Calculations with PBE in Quantum ESPRESSO 7.5 were used to find the share of Co replaced by Ni at which CoSi2 (fluorite) attains a lattice parameter a of 5.4249 Å, within 0.0080 Å. No settings other than 0, 25, 50, 75 and 100 % can be used in the calculations.

The search was begun at 25 %, where 5.3701 Å was obtained. As the value was too low and the direction of change was not yet known, a second run was made at 50 %. It gave 5.3827 Å. The last step went in the right direction but not far enough, so the next run was made further on, at 75 %. It gave 5.4094 Å. A straight line through the last two runs reaches the target at about 90 %. The nearest available setting, 100 %, gave 5.4489 Å. No setting was found to meet the target. Results for 75 % and 100 %, which are adjacent among the available settings, enclose 5.4249 Å, yet both lie outside the tolerance. Linear interpolation places the target near 85 %. The closest result, 5.4094 Å, was obtained for 75 %.